Picking out one of the crystals that contain indium with a given bulk modulus

Which of these 9 crystals that contain indium has a bulk modulus of 46.80 GPa, give or take 4.00 GPa? We go through them one by one, computing the bulk modulus with PET-OMat-S in UPET. To start with, this is the volume per atom of each candidate from earlier calculations:

```
candidate            volume per atom (Å³)
Al3Ga2In3As6P2 (Pm)                24.957
AlIn4As2P3 (R3m)                   26.459
Hf2InN3 (Immm)                     12.221
Al2In3As3P2 (R3m)                  25.846
Y2Sc2AlInN6 (Cm)                   12.454
Ga2In2Sb3As (Pmm2)                 31.505
In2SeS2 (C2)                       24.175
GaIn2Sb2N (P3m1)                   26.928
In12BiSb2As3P6 (P1)                29.893
```

What guides the choice is a trend in earlier results for crystals that contain indium: where the volume per atom is larger, the bulk modulus is mostly lower. We start with Al3Ga2In3As6P2, and its bulk modulus comes out as 60.54 GPa. The value lies above the target. A crystal with a larger volume per atom should help, so AlIn4As2P3 (26.459 Å³) is next, giving 57.06 GPa. Drawing a straight line through the last two points, the target should sit near a volume per atom of 30.887 Å³. The closest remaining candidate is Ga2In2Sb3As, at 31.505 Å³, which gives 41.71 GPa. The linear estimate from the last two results is a volume per atom of about 29.832 Å³. Of those left, In12BiSb2As3P6 is nearest, with 29.893 Å³, and it comes out at 46.17 GPa. The result for In12BiSb2As3P6 is 46.17 GPa, close enough to 46.80 GPa, and that took four runs in total.